The aim is to find, among 9 crystals that contain tin, one with a band gap of 0.94 eV, within 0.09 eV. Candidates are calculated one after the other with HLE17 in VASP. Before these calculations, all structures had been relaxed with HSE06.

The mean atomic mass of every candidate is already known and is listed below.

```
candidate     structure  mean atomic mass (u)
SnO2             rutile                 50.24
SnO2              I-42d                 50.24
ZnCdCu4Sn2S8         C2                 57.87
CdCu2SnS4           I-4                 60.81
Cu2ZnSnS4           I-4                 54.93
ZrSnO4          P-42_1m                 45.66
ZrSnO4           I4_1md                 45.66
ZrSnO4             Pmm2                 45.66
ZrSnO4             Pmmm                 45.66
```

The search is guided by earlier results for crystals that contain tin, in which a higher mean atomic mass mostly came with a smaller band gap.

First, ZrSnO4 (I4_1md) is calculated. Result: 2.91 eV.

This is too high, so the next candidate has a higher mean atomic mass: ZnCdCu4Sn2S8, with 57.87 u. It gives 0.86 eV.

The crystal meets the criterion, so no further candidate is needed. Total: two runs.